Which of these 14 crystals that contain sulfur reaches a band gap of 0.681 eV, to within 0.100 eV? To find out, we run LDA calculations in GPAW, one crystal after another. Structure relaxation was done in an earlier step, using PBEsol. The following table gives the mean atomic mass of each candidate, known before the search starts.

\begin{tabular}{lr}
\hline
candidate & mean atomic mass (u) \\
\hline
CuSbS2 (R3m) & 62.4 \\
BaMoS4 (I4\_1/a) & 60.3 \\
Mn2SeS (C2/m) & 55.2 \\
Ag5PS4Cl2 (Amm2) & 64.1 \\
Hg2SeS (P3m1) & 128.1 \\
MgZn2CdS4 (P3m1) & 49.5 \\
Sc2Cu2SeS3 (C2) & 49.0 \\
InTlAu2S4 (P222\_1) & 105.2 \\
Zn2TeS (P3m1) & 72.6 \\
CuAgS (Cmcm) & 67.8 \\
BaSO3 (Pnma) & 43.5 \\
Na2HgSnSe3S (Cm) & 79.3 \\
Zr2HfNbS8 (C222) & 59.2 \\
CdSO4 (Pmn2\_1) & 34.7 \\
\hline
\end{tabular}

Among crystals that contain sulfur, a higher mean atomic mass has mostly gone with a smaller band gap in earlier results, and the search uses this to choose candidates.

First up is Zn2TeS. The calculation gives a band gap of 0.171 eV. We need to go up, so we try CuSbS2, whose mean atomic mass of 62.4 u is lower. The calculation gives 0.745 eV. This crystal meets the target within the tolerance. The search took two runs in total.